## The share of W replaced by Ta required for a target volume per atom of PtW3 (Pm-3n)

The task is to find the share of W replaced by Ta at which PtW3 (Pm-3n) has a volume per atom of 15.740 Å³, within 0.070 Å³, using PET-OMAD-S in UPET 0.3.1. Calculations are available only at the following settings: 0, 16.7, 66.7, 83.3 and 100 %.

The run at 0 % comes first and gives 15.496 Å³. Because the first setting lay at the limit of the range and the value came out too low, only one side is left to search. The run at 66.7 % gives 16.407 Å³.

Drawing a straight line through the last two results puts the target near 18 %. At 16.7 %, the nearest setting, the value is 15.725 Å³. This is within the tolerance, which ends the search after three runs.